Using MACE-MPA-0 in MACE, we calculate the Young's modulus of 11 crystals that contain lithium one by one until one comes within 4 GPa of 26 GPa. For each candidate, the volume per atom is already known from earlier calculations:

```
candidate	structure	volume per atom (Å³)
LiPTeO6	Imma	11.938
Li4ZnIn2Co	R3m	16.058
NaLiBi2O6	Cmmm	13.715
LiNbSO	Pmm2	15.977
RbLiTa2O6	R3m	13.179
LiAlAg2	P4/mmm	16.092
SrLi4Se2I2	P4/mmm	28.955
Li2TaNbS6	Pmc2_1	20.602
LiAlTe2	R3m	30.149
LiY3Se2S3	P-62m	35.795
LiCuO	Cmme	12.991
```

To choose among the candidates, we lean on earlier results for crystals that contain lithium. In those, a larger volume per atom mostly came with a lower Young's modulus.

Our first calculation is for LiCuO. The result is 41 GPa. Too high, so the next candidate should have a larger volume per atom. We take LiNbSO (15.977 Å³) and get 72 GPa. The result for LiNbSO went the wrong way, so the volume per atom alone does not decide it. We continue with the search. To bring the value down, we choose a crystal with a larger volume per atom, namely Li2TaNbS6 (20.602 Å³). The result is 41 GPa. That is too high. The next candidate, SrLi4Se2I2, has a larger volume per atom (28.955 Å³) and gives 27 GPa. So this crystal matches within the tolerance, and the search stops here.